Searching over the pressure to reach a target lattice parameter b for Ti2CuW3 (C2)

We searched for the pressure at which Ti2CuW3 (C2) had a lattice parameter b of 8.02 Å, allowing a deviation of 0.01 Å. All runs used PBEsol in VASP. We restricted ourselves to 0, 3, 6 and 12 GPa, because no calculations could be carried out at any other setting.

We started at 12 GPa and got 7.93 Å. We were too low at this stage. Since pressure usually shortens the lattice parameters, we moved to 6 GPa, on the side that should correct this. That run gave 7.99 Å.

The last two runs defined a straight line, which met the target at about 3.0 GPa. We chose 3 GPa as the nearest setting, and it gave 8.02 Å. This was within the tolerance, so the search stopped here.